Out of 9 crystals that contain tantalum, which one has a formation energy of -3.3200 eV/atom within 0.1000 eV/atom? Candidates are calculated one at a time with MACE-MPA-0 in MACE to answer this. From earlier calculations, the mean nearest-neighbour distance of each candidate is already known:

```
candidate,structure,mean nearest-neighbour distance (Å)
TiTaSi,half-Heusler,2.6146
TaMoN2,P-3m1,2.2092
Hf3Ta2Al3,P6_3/mcm,2.7710
LaScTaNbO8,P2,1.9860
Ta2W3Mo,Cmm2,2.7441
Ta3Si,Pm-3n,2.6066
Sc3TaO7,C222_1,2.0293
TaNbAg2O6,C2/c,2.0722
TaNbV2Ni12,Fmm2,2.4956
```

Earlier results for crystals that contain tantalum show that those with a larger mean nearest-neighbour distance mostly have a higher formation energy, which helps guide the choice of the next candidate. First up is Ta3Si, with a result of -0.3488 eV/atom. As the result lies above the target, the search continues with LaScTaNbO8, where the mean nearest-neighbour distance is smaller at 1.9860 Å, and obtains -3.2722 eV/atom. Since this meets the target value -3.3200 eV/atom, the search is finished.